### Search for a given formation energy in crystals that contain lead

Target: a formation energy of -2.3700 eV/atom, within 0.1000 eV/atom, among 10 crystals that contain lead. Candidates are computed in turn with PBEsol in VASP 6.6.1. The table lists the volume per atom of each candidate, as known from earlier calculations.

| candidate | volume per atom (Å³) |
|---|---|
| LuNbPb2O6 (P4/mmm) | 14.142 |
| Ti2SnPbO6 (Amm2) | 12.395 |
| SiGePb (Imma) | 27.108 |
| MgCd2Pb (P6_3/mmc) | 26.069 |
| SnPb4Te4S (C2/m) | 31.261 |
| SrPbO3 (cubic perovskite) | 15.169 |
| Si4Ge5Pb (R3m) | 22.973 |
| SrSn2PbO6 (Amm2) | 13.467 |
| CdSn2Pb3Te3Se3 (Amm2) | 29.317 |
| GeSnPb4 (P3m1) | 37.003 |

For crystals that contain lead, earlier results suggest that the formation energy is mostly higher where the volume per atom is larger, so the choice follows the volume per atom. First candidate: SnPb4Te4S, with a formation energy of -0.3783 eV/atom. To come down, the next choice is SrPbO3, whose volume per atom of 15.169 Å³ is smaller. It gives -1.6960 eV/atom. This is too high. The next candidate should have a smaller volume per atom. Ti2SnPbO6, at 12.395 Å³, gives -2.3946 eV/atom. That matches the target of -2.3700 eV/atom, so this is the crystal sought, found after three runs.